To find the strain along a shortest lattice vector under uniaxial stress at which the minimum direct gap of Ga4In2Se3S3 (single layer) comes to 2.007 eV within 0.030 eV, we ran PBEsol calculations in GPAW 26.7.0. Calculations could be set up at 0, +1.5, +3 and +6 % and at no other settings.

Starting at 0 %, we obtained 2.117 eV. After the first run at the end of the range gave too high a value, the only settings left were on one side of it. We ran +3 % next. The result was 1.861 eV. Drawing a straight line through the last two results put the target near +1.3 %. The closest setting we could use was +1.5 %. It gave 1.989 eV. This was close enough to 2.007 eV, which ended the search after three runs.